I wanted to know at which biaxial strain in the (001) plane the strain normal to the plane of Al3In (I4/mmm) reaches −1.108 %, within 0.200 %. I answered this with calculations using PET-OMat-S in UPET 0.3.1. I can only run the calculation at the following settings: -2, -1, +1 and +2 %.

I started at +2 %, which gives −2.479 %.

So far the value is too low. Since a crystal that is stretched in a plane usually gets thinner across it, I moved to −1 %, which gives 1.212 %.

Drawing a straight line through the last two points puts the target at about +0.9 %. At +1 %, the closest available setting, the result is −1.227 %.

The result meets the target of −1.108 % within the tolerance, so the search ends after three runs.